# BP (zinc blende): setting the Poisson's ratio with the pressure

Using PBEsol in Quantum ESPRESSO, we look for the pressure that brings the Poisson's ratio of BP (zinc blende) to 0.194, with a tolerance of 0.003. The available settings are limited to 0, 5, 10 and 20 GPa.

At 0 GPa, the first calculation yields 0.135. The value from the first run, made at one end of the range of settings, is too low. The remaining candidates all lie on one side of it. Taking 10 GPa next, we get 0.169. The last two runs, joined by a straight line, put the target at roughly 17.4 GPa. At 20 GPa, the closest setting to that, the result is 0.195. This run hits the target. At 20 GPa the value is 0.195, and we needed three runs to get there.